The question considered here is which of 9 crystals with the rock-salt structure has a density of 12.7 g/cm³, within 0.4 g/cm³. The density is calculated for one candidate at a time with revPBE in the unnamed plane-wave code. The following table gives the mean atomic mass of every candidate, which is available beforehand:

\begin{tabular}{lr}
\hline
candidate & mean atomic mass (u) \\
\hline
HfC & 95.3 \\
SrO & 51.8 \\
MgO & 20.2 \\
CaO & 28.0 \\
SnSe & 98.8 \\
HfN & 96.2 \\
InAs & 94.9 \\
BaO & 76.7 \\
EuS & 92.0 \\
\hline
\end{tabular}

The selection is guided by a trend found earlier for crystals with the rock-salt structure: those with a higher mean atomic mass tend to have a higher density.

1. BaO is calculated first and gives 5.7 g/cm³.
2. Since the value is too low, HfN is calculated next, its mean atomic mass (96.2 u) being higher. The result is 13.4 g/cm³.
3. On a linear estimate from the two most recent results, the target corresponds to a mean atomic mass near 94.4 u. The closest remaining candidate is InAs, at 94.9 u. Its result is 6.5 g/cm³.
4. This is too low, so a crystal with a higher mean atomic mass is taken next: HfC, whose mean atomic mass is 95.3 u. It gives 12.4 g/cm³.

Since this result is within the tolerance, the crystal in question is the one looked for.